### Finding the shear strain between [0001] and [1-100] at which GaN (wurtzite) reaches a target c-axis lattice thermal conductivity at 300 K

Using r2SCAN in VASP, we search for the shear strain between [0001] and [1-100] at which the c-axis lattice thermal conductivity at 300 K of GaN (wurtzite) equals 224 W/(m K) within 1 W/(m K). The settings you can choose from are 0, +1.5, +3 and +4.5 %, and nothing in between can be run.

We start at 0 % and get 228 W/(m K).

Our first run sat at the end of the range of settings, and its value came out too high. Only settings on one side remain, so we try +1.5 % next, which gives 224 W/(m K).

We are within the tolerance now, so the search stops here after two runs.